# Finding the biaxial strain in the (001) plane at which MgInNi2 (Heusler) reaches a chosen in-plane stress

Problem: at which biaxial strain in the (001) plane does the in-plane stress of MgInNi2 (Heusler) reach −0.70 GPa, within 0.10 GPa? We answer this with optB88-vdW calculations in SIESTA. Calculations are available only at the following settings: -1.5, -0.75, +0.75 and +1.5 %.

The first run, at +0.75 %, gives 0.84 GPa. So far the result is too high. We know that more stretching needs more tensile stress. Following that, the next run uses −0.75 % and yields −0.65 GPa. Since this result is within the tolerance of the target, no further run is needed.